Selection of a crystal with a chosen elastic constant C12 from crystals of space group P-6 that contain nitrogen

Which of 13 crystals of space group P-6 that contain nitrogen has an elastic constant C12 of 32.84 GPa, within 8.00 GPa? The elastic constant C12 is calculated with PET-MAD-S 1.6 in UPET, one candidate at a time.

The table lists the formation energy of each candidate, taken from earlier calculations.

```
candidate,formation energy (eV/atom)
ZrWN2,-1.075
TaNb2V3N6,-1.226
HfWN2,-1.067
Ta5VN6,-1.260
Ge3Sn3P2N6,0.177
Ge3Sn3P5N3,0.356
Ta2NbV3N6,-1.247
ZrTaN2,-1.505
Ge3Sn3N8,0.051
NbVN2,-1.212
Ge3Sn3P6N2,0.058
Ta2NbN3,-1.298
TaNbVN3,-1.208
```

Among crystals of space group P-6 that contain nitrogen, a higher formation energy has mostly gone with a lower elastic constant C12 in earlier results. The choice of candidates follows this. Starting with Ge3Sn3P2N6, the result is 66.31 GPa. Since the value is too high, the search moves to a higher formation energy. Ge3Sn3P5N3, with 0.356 eV/atom, gives 27.45 GPa. The result matches the target of 32.84 GPa within the tolerance. This crystal is the one looked for.